The aim of this experiment is to find the biaxial strain in the (001) plane at which NbWO4 (Pmn2_1) has a density of 7.95 g/cm³, with a tolerance of 0.01 g/cm³. The runs use PBE in VASP. Within this protocol, a run can be made at each of 0, +1.2, +2.4 and +3.6 %, and at no setting outside this list.

We begin at 0 %, which yields 8.10 g/cm³. The value so far is too high. Since stretching a crystal usually lowers its density, the next run moves to +1.2 %, which gives 8.02 g/cm³. Assuming a straight-line dependence through the last two runs, the target would be met at about +2.2 %. At +2.4 %, the nearest available setting, the result is 7.95 g/cm³. The deviation from the target is now within the tolerance. The search therefore ends after three runs.